# Tuning the minimum direct gap of PbTe (rock salt) by pressure

Objective: find the pressure at which the minimum direct gap of PbTe (rock salt) reaches 1.26 eV within 0.01 eV. Each run is a GLLB-SC calculation in GPAW 26.7.0. Atomic positions and cell parameters were taken from a preceding PBEsol relaxation. Runs are available only at the following settings: 0, 0.5, 1 and 1.5 GPa.

The first run is made at 0 GPa and gives 1.35 eV. The first run used a setting at one end of the available range and gave a value above the target. Only settings on one side remain. The next run uses 0.5 GPa and gives 1.31 eV. From a linear estimate the target lies at about 1.12 GPa. At 1 GPa, the nearest available setting, the value is 1.26 eV. The tolerance is met. No further runs are made.